### A target band gap among crystals that contain hafnium

The target is a band gap of 4.1 eV, with a tolerance of 0.2 eV. We compute candidates from 9 crystals that contain hafnium one after the other, using LDA in GPAW 26.7.0. A relaxation with PBE precedes these calculations and fixes the structures.

The candidates and their known mean atomic mass are:

| candidate | structure | mean atomic mass (u) |
|---|---|---|
| MgHfO3 | I4/mcm | 50.16 |
| ZrHfSiGeO8 | I-4 | 41.54 |
| ZrHfSe4 | Pc | 97.60 |
| ZrHfNb2O8 | P422 | 48.63 |
| HfSn3F10 | Pmmm | 51.76 |
| HfTiSi2O8 | P1 | 34.21 |
| Zr4Hf3In | Pmm2 | 126.90 |
| Zr2HfAl | Heusler | 96.98 |
| HfSiSnC | P3m1 | 84.32 |

Among crystals that contain hafnium, a higher mean atomic mass has mostly gone together with a smaller band gap in earlier results, and the search makes use of this.

1. We start with MgHfO3. The calculation gives 2.0 eV.
2. This is too low, so we take a crystal with a lower mean atomic mass next: HfTiSi2O8, whose mean atomic mass is 34.21 u. It gives 4.1 eV.

With its value inside the tolerance around the target of 4.1 eV, this crystal completes the search after two runs.